## Finding the biaxial strain in the (0001) plane that gives YB2 (P6/mmm) the wanted minimum optical phonon frequency

The aim is to find the biaxial strain in the (0001) plane at which YB2 (P6/mmm) reaches a minimum optical phonon frequency of 351.76 cm⁻¹, to within 0.10 cm⁻¹. We use r2SCAN calculations, run in VASP. The settings we can compute are limited to -1, 0, +1 and +2 %.

We start at 0 %, which gives 351.36 cm⁻¹. The result is too low, and with just one run the direction is unclear. We therefore try +2 %, which gives 341.66 cm⁻¹.

This went in the wrong direction, so we switch to −1 % on the other side, which gives 352.10 cm⁻¹. The search ends without a match. Results for −1 % and 0 %, two neighbouring settings, fall on either side of 351.76 cm⁻¹, and neither is close enough. The nearest is −1 %, which gave 352.10 cm⁻¹. Interpolating linearly between them gives about −0.5 % for the target.

To keep things easy to follow, all runs are collected below in the order they were done.

| strain (%) | min. optical phonon at Γ (cm⁻¹) |
|---|---|
| 0 | 351.36 |
| 2 | 341.66 |
| −1 | 352.10 |